# ZnCd3S4 (P-43m): finding the right shear strain between [001] and [110] for a target band gap

Looking for the shear strain between [001] and [110] that puts the band gap of ZnCd3S4 (P-43m) at 2.25 eV to within 0.01 eV, using HSE06@PBE calculations in GPAW. All geometries had been relaxed with PBEsol before this step. The available settings are limited to 0, +1.5, +3 and +4.5 %, and the answer must be sought among these.

At 0 % the first run comes out at 2.32 eV. Since the first run already used an extreme setting and its value was too high, the search can only move one way. +3 % is next and gives 2.25 eV. This falls within the tolerance of the target, and the search ends after two runs.